Screening crystals that contain zinc by transverse speed of sound

We look among 16 crystals that contain zinc for one whose transverse speed of sound is 1.330 km/s, to within 0.060 km/s. Each candidate is calculated separately with CHGNet 0.3.0 in the chgnet package.

Each candidate with its mean atomic mass, which we already have:

```
candidate     structure  mean atomic mass (u)
ZnCdNi4O8         I-4m2                  38.6
ZnSnN2             P3m1                  53.0
Mn4ZnO8            C2/m                  31.8
Zn2CdO3          Cmc2_1                  48.5
MgZnW2O8             P2                  48.8
TiZn2Ni2SiO8       Imm2                  32.3
Mg3ZnO4           Pm-3m                  25.3
ZnF2               Pbcn                  34.5
ZnCdCo4O8         F-43m                  38.7
YZn           CsCl type                  77.1
ZnGeP2            I-42d                  50.0
MgZn2O3            P3m1                  33.8
ZnO           rock salt                  40.7
ZnS            wurtzite                  48.7
MgZnMo2O8            P2                  34.1
ZnCd3S4           P-43m                  66.4
```

Earlier results for crystals that contain zinc show that those with a higher mean atomic mass mostly have a lower transverse speed of sound. That guides the choice here.

Starting with ZnS, we get a transverse speed of sound of 2.374 km/s. Since that is too high, we pick a crystal with a higher mean atomic mass, namely ZnCd3S4 at 66.4 u. It gives 1.560 km/s. A straight line through the last two results puts the target at a mean atomic mass of about 71.4 u. Of the candidates left, YZn comes nearest, at 77.1 u, and gives 1.356 km/s. That settles it. This crystal is the one looked for.